## Worked exercise: screening crystals that contain gallium for a given minimum direct gap

Using revPBE in GPAW, we calculated the minimum direct gap of one candidate at a time, looking among 15 crystals that contain gallium for a value of 1.113 eV within 0.100 eV. The structures used here had first been relaxed with a different method, PBEsol.

The known mean atomic mass of each candidate is given below.

```json
[
  {"candidate": "AlGaS3", "structure": "C2/m", "mean atomic mass (u)": 38.6},
  {"candidate": "Sc3GaInN5", "structure": "Cm", "mean atomic mass (u)": 38.9},
  {"candidate": "Ga4SbAs2P", "structure": "P-42m", "mean atomic mass (u)": 72.7},
  {"candidate": "V2AlGaSe8", "structure": "C2", "mean atomic mass (u)": 69.2},
  {"candidate": "Ga2In2As3P", "structure": "P3m1", "mean atomic mass (u)": 78.1},
  {"candidate": "Ba2TaGaN4", "structure": "P4mm", "mean atomic mass (u)": 72.7},
  {"candidate": "Al5GaN6", "structure": "P31m", "mean atomic mass (u)": 24.1},
  {"candidate": "AlGa2SbP2", "structure": "Imm2", "mean atomic mass (u)": 58.4},
  {"candidate": "ScGaN2", "structure": "P-4m2", "mean atomic mass (u)": 35.7},
  {"candidate": "ScGaP2O8", "structure": "P-4", "mean atomic mass (u)": 25.4},
  {"candidate": "AlGa2InP4", "structure": "Cm", "mean atomic mass (u)": 50.6},
  {"candidate": "AgGaS2", "structure": "I-42d", "mean atomic mass (u)": 60.4},
  {"candidate": "AlGa2As3", "structure": "Imm2", "mean atomic mass (u)": 65.2},
  {"candidate": "GaBPN", "structure": "P3m1", "mean atomic mass (u)": 31.4},
  {"candidate": "Ga2O3", "structure": "R-3c", "mean atomic mass (u)": 37.5}
]
```

Among crystals that contain gallium, earlier results showed that the minimum direct gap was mostly smaller where the mean atomic mass was higher. The search followed this trend.

The first candidate was Ga2O3, whose minimum direct gap came out as 3.045 eV. Being too high, the result led to the choice of AgGaS2, a crystal with a higher mean atomic mass of 60.4 u, which yielded 1.147 eV. This crystal met the target within the tolerance, and the search ended after two runs.